# Determination of the share of Ti replaced by Ge that gave Ti2N2O (Cmc2_1) the wanted mean nearest-neighbour distance

For Ti2N2O (Cmc2_1), the share of Ti replaced by Ge was sought at which the mean nearest-neighbour distance equalled 1.803 Å to within 0.003 Å. All runs used MACE-MPA-0 in MACE. No runs could be made outside the settings 0, 25, 50, 75 and 100 %.

At 25 %, the initial run yielded 1.836 Å. The result exceeded the target, and a single run did not show which way to go. A second run at 75 % gave 1.812 Å. A straight-line estimate through the last two results gave roughly 94 %. Rounded to the nearest available setting, 100 %, this yielded 1.804 Å. That value lay within the tolerance, and the search was closed.